Which volume per atom gives PtSb (rock salt) the pressure we want

At what volume per atom does the pressure of PtSb (rock salt) come to 7.9 GPa (within 0.5 GPa)? To find out, we ran PBE calculations in the unnamed code. Only a fixed set of settings is available for runs, namely 20.187, 20.507, 20.934, 21.239, 21.361 and 21.789 Å³.

At 21.239 Å³, the first calculation gives 0.7 GPa. Given that a smaller volume means a higher pressure, and with the last value too low, the search moves on to 20.507 Å³. That run gives 5.4 GPa. A linear estimate based on the last two runs lands at about 20.12 Å³. The run at the nearest setting, 20.187 Å³, gives 7.8 GPa. That meets the target: at 20.187 Å³ we get 7.8 GPa, close enough to 7.9 GPa. It took three runs in total.

Below is the complete run log for this search, in the order the runs were made.

| volume per atom (Å³) | pressure (GPa) |
|---|---|
| 21.239 | 0.7 |
| 20.507 | 5.4 |
| 20.187 | 7.8 |